Among 9 crystals with the cubic perovskite structure, we seek one with a minimum direct gap of 3.674 eV within 0.080 eV. The calculations use r2SCAN+D3(BJ) as implemented in VASP 6.6.1, one candidate at a time. The following table lists the volume per atom of every candidate from earlier calculations.

| candidate | volume per atom (Å³) |
|---|---|
| RbPbCl3 | 35.18 |
| RbCdCl3 | 27.97 |
| CsPbBr3 | 40.98 |
| CsPbCl3 | 35.69 |
| CsSrF3 | 21.47 |
| CsPbI3 | 49.87 |
| SiPbO3 | 10.01 |
| RbSnCl3 | 33.10 |
| CsPbF3 | 22.34 |

Earlier results for crystals with the cubic perovskite structure show that a larger volume per atom mostly goes with a smaller minimum direct gap. This trend guides the choice of candidates.

1. We compute RbSnCl3 first and obtain 0.784 eV.
2. This falls short of the target. The next candidate has a smaller volume per atom. We choose SiPbO3, with 10.01 Å³, which yields 3.716 eV.

It matches 3.674 eV within the tolerance. The search ends after two runs.